## Selecting among crystals of space group P-4m2 that contain sulfur by their transverse speed of sound

Using PET-OMat-S in UPET, we went through 11 crystals of space group P-4m2 that contain sulfur one candidate at a time, looking for one with a transverse speed of sound of 2.27 km/s, within 0.03 km/s. The mean atomic mass is already known for every candidate and is listed below.

| candidate | mean atomic mass (u) |
|---|---|
| AgGaS2 | 60 |
| CdCuS2 | 60 |
| Li2VS2 | 26 |
| ZnBeS2 | 35 |
| ZrSnS4 | 56 |
| MgCdS2 | 50 |
| HfSnS4 | 71 |
| Mg3Zn3Se4S2 | 54 |
| CdHgS2 | 94 |
| Mg2SeS | 40 |
| MgCuS2 | 38 |

Among crystals of space group P-4m2 that contain sulfur, a higher mean atomic mass has mostly gone together with a lower transverse speed of sound in earlier results. This trend guides which candidate we try next.

For Li2VS2, the first candidate, we obtain 2.56 km/s. This is too high, so we turn to a crystal with a higher mean atomic mass: ZnBeS2, whose mean atomic mass is 35 u. It gives 3.69 km/s. The result for ZnBeS2 moved away from the target, against the rule of thumb, so the mean atomic mass is not all that matters here. We continue the search. To bring the result down, we pick a crystal with a higher mean atomic mass, namely CdHgS2 (94 u), and obtain 1.70 km/s. A straight line through the last two results puts the target at a mean atomic mass of about 77 u. Of the candidates left, HfSnS4 comes nearest, with 71 u, and it gives 2.28 km/s. This is close enough to 2.27 km/s to satisfy the tolerance, and we take this crystal as the result.